# Which of the crystals of space group P3m1 has the effective hole mass we want

Here the search runs over 11 crystals of space group P3m1: the aim is an effective hole mass of 3.30 mₑ, within 0.04 mₑ, and each candidate is calculated on its own with LDA in SIESTA 5.4.2.

The minimum direct gap of every candidate is known from earlier calculations and is listed here.

| candidate | minimum direct gap (eV) |
|---|---|
| AlGaSbAs | 0.353 |
| Mo2TeSe3 | 1.081 |
| Mg4SiSnO8 | 2.976 |
| Zn3TeS2 | 0.348 |
| Al2Ga3InN6 | 1.097 |
| SiC | 2.819 |
| Li3Ag3BrCl5 | 1.524 |
| GaBSbP | 1.016 |
| CaMg2BiAs | 0.612 |
| Zn2CdS3 | 1.613 |
| Y3Al2InN6 | 1.415 |

For crystals of space group P3m1, past results indicate that the minimum direct gap and the effective hole mass tend to rise together. A larger minimum direct gap therefore points to a larger effective hole mass, which informs the next choice.

We start with Y3Al2InN6, which gives 0.51 mₑ.

The result falls short, pointing to a crystal with a larger minimum direct gap. We take Mg4SiSnO8, at 2.976 eV, and obtain 3.32 mₑ.

That settles it: this is the crystal that meets the target of 3.30 mₑ.